Which of these 15 crystals that contain indium has an effective electron mass of 0.345 mₑ, within 0.020 mₑ? To find out, we calculate the effective electron mass candidate by candidate, with RPBE in SIESTA 5.4.2. All structures had first been relaxed with PBEsol, and the calculations were then done on those structures.

Earlier calculations provide the band gap of every candidate, which we collect here.

```
candidate,structure,band gap (eV)
YGa3In2N6,P3m1,0.758
MgGaInO4,R3m,2.291
AlGaIn4As6,Cm,0.361
AlGa2In2P5,R3m,1.135
Al5In2As7,I-4m2,1.391
Mg3AlInO6,R3m,2.860
Ga3In2BN6,P3m1,0.836
Sc3InO6,Cm,3.641
Sc2InBN4,Cm,0.973
Sc5InN6,C2/m,0.417
Sc2Al3In3O12,R3,3.266
Sc2Ga3In3O12,R3,2.676
GaInCdO4,R3m,0.868
In3BiO6,R3,1.896
AlIn2Cu3O6,C2/m,0.715
```

Earlier results for crystals that contain indium show that those with a larger band gap mostly have a larger effective electron mass. We use this to guide the choice of candidates.

We start the search with Al5In2As7 and obtain 0.130 mₑ.

We are below the target, and a crystal with a larger band gap comes next: MgGaInO4, at 2.291 eV. Its result is 0.259 mₑ.

A linear estimate gives a band gap of about 2.891 eV. Among the remaining candidates, Mg3AlInO6 comes closest at 2.860 eV. It gives 0.352 mₑ.

That matches the target of 0.345 mₑ, so this is the crystal we wanted, and the search is complete after three runs.